We look among 13 films with (100) faces for an ionisation energy of 4.79 eV, within 0.10 eV. The ionisation energy is computed for a single candidate at a time, using PBEsol in the unnamed code. Past calculations have worked out the band gap for each of these crystals. The table below collects them.

```
candidate         crystal structure    film  band gap (eV)
CdSO4(100)                   Pmn2_1  16.3 Å           2.97
SrBiIO2(100)                   Cmcm  11.7 Å           1.59
LaZnPO(100)                  P4/nmm   8.0 Å           1.24
ZnGeO3(100)                    Pnma  10.1 Å           1.55
GaInO3(100)                    C2/m   6.4 Å           1.97
ThHfSi2O8(100)                I-4m2   3.4 Å           3.72
ZnBeGeSnP4(100)                 I-4  13.5 Å           0.16
Pb3O4(100)                     Pbam   6.8 Å           1.69
Sr2ZrHfO6(100)                 I4/m  11.5 Å           3.90
SrCu2SiS4(100)                I-42m  12.3 Å           1.55
SrCl2(100)                     Pnnm   9.9 Å           5.06
Zn4BeTe2Se3(100)               Imm2   4.0 Å           2.09
Al2In2S5O(100)                   C2   4.5 Å           0.72
```

Among films with (100) faces, a larger band gap mostly goes with a higher ionisation energy, according to earlier results. The search uses this to pick the next candidate.

The search begins with Zn4BeTe2Se3(100). The calculation gives 5.34 eV. That is too high. So the next crystal should have a smaller band gap. We pick LaZnPO(100), with 1.24 eV. It gives 3.94 eV. A linear estimate points to a band gap near 1.76 eV. The nearest remaining candidate is Pb3O4(100), with 1.69 eV. Its result is 6.24 eV. To bring the value down, we need a smaller band gap. SrCu2SiS4(100) has 1.55 eV and gives 4.82 eV. This is the crystal the search was looking for.